Target effective electron mass within crystals that contain calcium

This search covers 14 crystals that contain calcium. It seeks an effective electron mass of 0.435 mₑ (tolerance 0.020 mₑ) and calculates it with r2SCAN in VASP 6.6.1 for one candidate at a time.

For each candidate, the minimum direct gap from earlier calculations is as follows.

\begin{tabular}{lr}
\hline
candidate & minimum direct gap (eV) \\
\hline
CaGaSnH (P3m1) & 1.26 \\
SrCaHf2O6 (Imm2) & 4.78 \\
CaInBr3 (Pnma) & 3.22 \\
CaZn3O4 (R-3m) & 2.28 \\
SrCaC2O6 (Pmc2\_1) & 5.50 \\
Ca3SeO2 (P-3m1) & 2.26 \\
CaMoSnO6 (P312) & 2.59 \\
CaZn2CdO4 (P3m1) & 1.21 \\
CaHfO3 (cubic perovskite) & 4.65 \\
CaO (rock salt) & 4.59 \\
RbKCa2F6 (Fm-3m) & 7.23 \\
BaCaHf2O6 (Pmm2) & 4.51 \\
Ca3ZrSn2O9 (Cmmm) & 3.83 \\
CaGa2Te4 (Cccm) & 0.81 \\
\hline
\end{tabular}

Among crystals that contain calcium, a larger minimum direct gap has mostly gone with a larger effective electron mass in earlier results, and the choice follows this.

Calculated first, CaInBr3 has an effective electron mass of 0.648 mₑ. Too high, so next is CaGaSnH, with its smaller minimum direct gap (1.26 eV). It comes out at 0.313 mₑ. On a straight line through the last two points, the target lies near a minimum direct gap of 1.97 eV. Ca3SeO2 (2.26 eV) is nearest and yields 0.497 mₑ. No match found. The expected minimum direct gap runs from 1.26 eV to 2.26 eV, based on the results so far and the search rule. No untried candidate lies in this interval. The nearest result was that of Ca3SeO2, at 0.497 mₑ.